Among 9 crystals that contain phosphorus, one with an effective hole mass of 0.175 mₑ, within 0.007 mₑ, is sought. Calculations with PW91 in GPAW 26.7.0 are run one candidate at a time. Before these calculations, the structures had been relaxed with PBEsol.

We start from known values of the minimum direct gap. Earlier calculations give them for all candidates, as listed below.

```json
[
  {"candidate": "Al4Ga4As5P3 (Pm)", "minimum direct gap (eV)": 1.104},
  {"candidate": "Li2TaPO6 (R3)", "minimum direct gap (eV)": 3.912},
  {"candidate": "AlGaInP3 (Imm2)", "minimum direct gap (eV)": 1.512},
  {"candidate": "AlGa2As2P (I-4m2)", "minimum direct gap (eV)": 1.350},
  {"candidate": "Ga3AsP2 (P3m1)", "minimum direct gap (eV)": 1.264},
  {"candidate": "Al2AsP (R3m)", "minimum direct gap (eV)": 2.236},
  {"candidate": "GaB2P3 (I-4m2)", "minimum direct gap (eV)": 0.596},
  {"candidate": "GaIn3P4 (P-43m)", "minimum direct gap (eV)": 0.826},
  {"candidate": "Al3As2P (Cmc2_1)", "minimum direct gap (eV)": 2.001}
]
```

We choose candidates using a trend in earlier results for crystals that contain phosphorus. In these, the effective hole mass is mostly larger when the minimum direct gap is larger.

For Al2AsP, the first candidate, the calculated effective hole mass is 0.283 mₑ.

Since the value is too high, we move to a smaller minimum direct gap. The candidate is Al3As2P (2.001 eV), which gives 0.343 mₑ.

This goes against the rule of thumb. Al3As2P moved the result away from the target, so other factors besides the minimum direct gap matter. The search continues. Since the value is too high, we move to a smaller minimum direct gap. The candidate is AlGaInP3 (1.512 eV), which gives 0.240 mₑ.

By a linear estimate, the target needs a minimum direct gap of about 1.203 eV. Among the remaining crystals, Ga3AsP2 is closest at 1.264 eV. Its result is 0.171 mₑ.

The result is close enough to the target of 0.175 mₑ. This crystal is the answer, found after four runs.